Using PBEsol in VASP, we look for the biaxial strain in the (001) plane that brings the strain normal to the plane of ScAlN2 (P4/mmm) to 0.94 %, within 0.20 %. Keep in mind that the settings are fixed in advance. Only -2.4, -1.2, +1.2 and +2.4 % can be used.

A first calculation at −2.4 % yields 1.66 %. We know that a crystal that is stretched in a plane usually gets thinner across it. With the current value too high, this points to −1.2 % as the next setting, which gives 0.82 %. The run at −1.2 % gives 0.82 %, which is close enough to 0.94 %. In total, the search took two runs.